This search looks for the share of Mg replaced by Al that gives Mg (hcp) a lattice parameter a of 2.950 Å, within 0.010 Å. All runs use LDA in Quantum ESPRESSO 7.5. Calculations can be done for 0, 25, 50, 75 and 100 % and for no other settings.

Run 1, at 75 %: 2.914 Å. This is too low. One run does not show which way to go, so a second run is made at 100 %. It gives 2.793 Å. That step went the wrong way. Turning back to 50 % gives 2.944 Å. This is within the tolerance. The search ends here.

Each run from the steps above is listed here. The order is the order of the runs.

```
share replaced (%)  a (Å)
75                  2.914
100                 2.793
50                  2.944
```